The question is at which biaxial strain in the (0001) plane the mean nearest-neighbour distance of Ga4Te3S (P3m1) comes to 2.526 Å, within 0.001 Å. The runs use PBE+D3 in GPAW 26.7.0. Only the settings -3, -2, -1 and 0 % can be computed.

Start at 0 %. The run gives 2.533 Å. The value so far is too high. Since stretching a crystal usually moves its atoms apart, the next setting is -2 %. It gives 2.519 Å. A linear estimate from the last two runs gives about -1.0 %. The run is made at -1 %, the nearest setting. Result: 2.526 Å. This matches 2.526 Å within the tolerance. The search stops after three runs.